Biaxial strain in its plane and the mean nearest-neighbour distance of MgCl2 (single layer)

This section asks one question. What biaxial strain in its plane gives MgCl2 (single layer) a mean nearest-neighbour distance of 2.5252 Å, within 0.0008 Å? Runs with WC in SIESTA 5.4.2 settle it. The calculations can be done at -0.5, 0, +0.5 and +1 % only.

At 0 %, the first run yields 2.5205 Å.

The value so far is too low. It is known that stretching a crystal usually moves its atoms apart. The next run therefore used +1 % and gave 2.5307 Å.

A linear estimate from the last two runs points to about +0.46 %. We run the closest setting, +0.5 %, and get 2.5256 Å.

The result lies within the tolerance. No further runs are needed.